We look for a work function of 4.1 eV, within 0.1 eV, among 10 films with (0001) faces that contain tin. Each candidate is calculated in turn with PBEsol in Quantum ESPRESSO 7.5.

The table below collects the mean nearest-neighbour distance for every candidate, as found in earlier calculations.

| candidate | crystal structure | film | mean nearest-neighbour distance (Å) |
|---|---|---|---|
| GaMo6Sn(0001) | – | 9 Å, Ga at the surface | 2.646 |
| SnBi(0001) | – | 8 Å, Sn at the surface | 2.959 |
| RbLi2Sn9(0001) | – | 8 Å, Li at the surface | 2.940 |
| Fe3Sn(0001) | P6_3/mmc | 6.4 Å | 2.493 |
| Mo6SiSn(0001) | – | 9 Å, Si at the surface | 2.638 |
| Mo3Sn(0001) | – | 9 Å, Sn at the surface | 2.659 |
| Ni3Sn(0001) | P6_3/mmc | 4.2 Å | 2.470 |
| RbBa2Sn9(0001) | – | 8 Å, Ba at the surface | 3.152 |
| Ti9InSn2(0001) | – | 7 Å, Sn at the surface | 2.842 |
| Cu3Sn(0001) | P6_3/mmc | 8.5 Å | 2.600 |

To choose among the candidates, we use what earlier results show for films with (0001) faces that contain tin: a larger mean nearest-neighbour distance mostly comes with a smaller work function.

1. First calculated: Mo6SiSn(0001), giving 4.8 eV.
2. That is above the target, so the next candidate has a larger mean nearest-neighbour distance: RbLi2Sn9(0001), at 2.940 Å. It gives 3.4 eV.
3. Through the last two results a straight line suggests a mean nearest-neighbour distance near 2.789 Å. Ti9InSn2(0001), at 2.842 Å, is the nearest of the remaining candidates and gives 4.3 eV.

Summary after three runs: the wanted crystal should have a mean nearest-neighbour distance somewhere between 2.842 Å and 2.940 Å, going by the results and the rule behind the search. The untried candidates all lie outside this range, so the search ends here. The closest value obtained was 4.3 eV, for Ti9InSn2(0001).